Target: a mean nearest-neighbour distance of 2.380 Å for AlGa3S6 (R3), within 0.004 Å. Setting to vary: share of Ga replaced by In. Each value is calculated with PET-OMat-S+D3(BJ) in UPET 0.3.1. The setting is limited to a fixed set. It can take 0, 33.3, 66.7 and 100 %, and nothing in between.

At 66.7 %, the first run gives 2.418 Å.

The value is too high. We do not yet know the direction, so we try 0 %. This gives 2.380 Å.

Close enough. The search stops after two runs.